Finding the share of I replaced by Br that gives CsI (rock salt) a chosen band gap

For CsI (rock salt), the band gap should reach 3.95 eV, within 0.02 eV. The share of I replaced by Br needed is found with PBEsol in Quantum ESPRESSO. The choice is limited to 0, 25, 50, 75 and 100 %, since runs are possible only there.

A first run at 0 % yields 3.91 eV. Too low at the end of the range: the first run leaves only one side to search. Running 25 % next gives 3.96 eV.

The result is within the tolerance, and no further run is needed. Interpolating between the runs gives about 20.0 % for exactly 3.95 eV.